# Candidates from crystals of space group P-6m2 with a required density of states near the Fermi level

We look for a crystal among 10 crystals of space group P-6m2 whose density of states near the Fermi level is 0.19 states/eV per atom, to within 0.02 states/eV per atom. Each candidate is calculated in turn with r2SCAN, using VASP. Before these calculations, all structures were relaxed with rev-vdW-DF2.

To guide the choice, the table below gives the known mean atomic mass of every candidate.

```
candidate,mean atomic mass (u)
GePb2C,125
ZnSnN2,53
NbSbI,114
CrSbI,100
TiReSe4,92
TaMoS4,68
NbWSe4,99
NbWTe4,131
NbWS4,67
MoBiI,144
```

Earlier results for crystals of space group P-6m2 show that those with a higher mean atomic mass mostly have a higher density of states near the Fermi level. This guides the choice of the next candidate.

The first candidate is CrSbI, and its density of states near the Fermi level comes out as 0.75 states/eV per atom. The result lies above the target. We therefore move to a lower mean atomic mass and calculate ZnSnN2 (53 u), which yields 0.19 states/eV per atom. Since this is within the tolerance of the target, no further crystals need to be examined.